Question: which of 12 crystals of three elements has a density of 6.4 g/cm³, within 0.2 g/cm³? The density is calculated for one candidate at a time with PBE in VASP. The table gives the known mean atomic mass of each candidate.

| candidate | mean atomic mass (u) |
|---|---|
| Zr3TiN2 (Amm2) | 58.26 |
| Hg6TeSe5 (P3m1) | 143.83 |
| InAg6Sn (P4/mmm) | 110.09 |
| In2SbN (R3m) | 91.35 |
| KRuO4 (I4_1/a) | 34.03 |
| Si3GeSn2 (Cm) | 65.72 |
| TiVO3 (R-3) | 29.36 |
| TiRu2Mo (P4/mmm) | 86.49 |
| CoNiSi4 (Pmmn) | 38.33 |
| VSn3S8 (R-3m) | 55.30 |
| LaAsSe3 (P2_1/m) | 90.15 |
| Mn2CdTe3 (P-3m1) | 100.85 |

Earlier results for crystals of three elements show that a higher mean atomic mass mostly goes with a higher density. This guides the choice of the next candidate.

First candidate: KRuO4, with a density of 3.1 g/cm³. A higher mean atomic mass should raise the result. Candidate LaAsSe3 (90.15 u) gives 5.7 g/cm³. A linear estimate through the last two points gives a mean atomic mass of about 105.26 u. Candidate Mn2CdTe3 (100.85 u) is nearest and gives 6.5 g/cm³. That matches the target within tolerance. The search ends with this crystal.